# Finding the strain along [1-100] under uniaxial stress at which InGaZnO4 (R3m) reaches a given transverse strain

At what strain along [1-100] under uniaxial stress does the transverse strain of InGaZnO4 (R3m) reach 0.500 %, to within 0.050 %? We answer this with calculations using PET-OMat-S in UPET. In this exercise the calculations can be carried out only at the settings -1.5, -0.75, +0.75 and +1.5 %, so the answer must be chosen from among these values.

The first run, at +0.75 %, gives -0.252 %.
At this stage the value is too low. It is known that a crystal that is stretched in one direction usually shrinks across it, and so the setting -1.5 % should bring the value closer to the target. The run gives 0.514 %.
That is close enough to 0.500 % to meet the tolerance, and the search is therefore finished.